Locating a chosen maximum zone-centre phonon frequency without LO shift among crystals of space group Cm

Which of 12 crystals of space group Cm reaches a maximum zone-centre phonon frequency without LO shift of 758.1 cm⁻¹, within 20.0 cm⁻¹? We answer by computing candidates in turn with r2SCAN in the unnamed plane-wave code. The table gives the volume per atom of the candidates, taken from earlier calculations.

```
candidate    volume per atom (Å³)
B4SbAsP2                    13.69
Al2In3SbN4                  16.21
AlIn2As2P                   25.53
ZrHfGe2O8                   12.63
Zn3CdSeS3                   21.75
In4SbP3                     27.91
GaInO3                      12.10
ZnCu2SnSe3S                 22.23
Zn2CdTe2S                   27.20
ScAl2InO6                   10.63
ZnCd3HgSe5                  27.64
AlIn2SbAs2                  28.48
```

Earlier results for crystals of space group Cm show that a larger volume per atom mostly goes with a lower maximum zone-centre phonon frequency without LO shift. This trend guides the choice of candidates.

The first candidate is ZnCd3HgSe5. Its maximum zone-centre phonon frequency without LO shift comes out as 206.8 cm⁻¹.

The value lies below the target, so we move to a smaller volume per atom. GaInO3 has 12.10 Å³ and gives 756.6 cm⁻¹.

The target, 758.1 cm⁻¹, is thus met by this crystal. In total the search took two runs.